Using PET-MAD-S 1.6 in UPET, runs at several settings of the biaxial strain in the (111) plane are made until the strain normal to the plane of ZnO (zinc blende) lies within 0.20 % of -0.90 %. Calculations are available only at -2, -1, +1 and +2 %.

The first run, at -2 %, gives 1.74 %. It is known that a crystal that is stretched in a plane usually gets thinner across it. With the value so far too high, the search moves to +1 %, which yields -0.90 %. This meets the target of -0.90 % within the tolerance, and no further runs are needed.